One of 11 crystals of space group P6_3/mmc is wanted with a volume per atom of 18.925 Å³, within 0.400 Å³. Candidates are calculated one at a time with MACE-MPA-0, using MACE.

Each candidate comes with a known mean atomic mass, collected in the table below.

| candidate | mean atomic mass (u) |
|---|---|
| CuAg2Sn3 | 106 |
| ZnAg3 | 97 |
| MnFeGe | 61 |
| RbYTe2 | 107 |
| Li9Ge4 | 27 |
| Nb2RuC | 75 |
| C | 12 |
| Sc2In | 68 |
| GaInO2 | 54 |
| LiCdSn | 79 |
| RuGe | 87 |

In earlier calculations on crystals of space group P6_3/mmc, a higher mean atomic mass has mostly been accompanied by a larger volume per atom, which gives the search a sensible direction. The calculation begins with GaInO2 and returns 13.399 Å³. The value lies below the target. A higher mean atomic mass is needed, and Nb2RuC, with 75 u, gives 14.111 Å³. That is too low, so the next candidate should have a higher mean atomic mass: RuGe, with 87 u. It gives 18.650 Å³. RuGe meets the target with 18.650 Å³, after three runs.